Search among 10 crystals of space group Cm for an effective hole mass of 0.12 mₑ, tolerance 0.03 mₑ. Each candidate run separately with r2SCAN+D3(BJ) in GPAW 26.7.0. Earlier calculations give the minimum direct gap of each candidate. They are listed below.

| candidate | minimum direct gap (eV) |
|---|---|
| W4SeS7 | 1.67 |
| ZnCdBr2Cl2 | 3.98 |
| Ga2InTeSe2 | 0.90 |
| Ga3In3Te2Se4 | 0.91 |
| WMoTeS3 | 1.38 |
| BiSb3Te5Se | 0.32 |
| W4Te3Se5 | 1.19 |
| GeSn2Se5S | 0.79 |
| Ga6TeSe5 | 1.30 |
| WMo3S8 | 1.60 |

Among crystals of space group Cm, earlier results link a larger minimum direct gap to a larger effective hole mass in most cases. The choice follows this. Began with ZnCdBr2Cl2, which gives 1.11 mₑ. Too high. Next comes Ga6TeSe5, whose minimum direct gap is smaller at 1.30 eV. Its result is 0.31 mₑ. From the last two results, a straight line points to a minimum direct gap of about 0.66 eV. Ran GeSn2Se5S (0.79 eV): 0.85 mₑ. Result for GeSn2Se5S went the wrong way. Minimum direct gap alone does not decide it. Continuing. Over target, so smaller minimum direct gap next. Candidate BiSb3Te5Se, minimum direct gap 0.32 eV. Result: 0.11 mₑ. That matches the target of 0.12 mₑ. This is the crystal we looked for.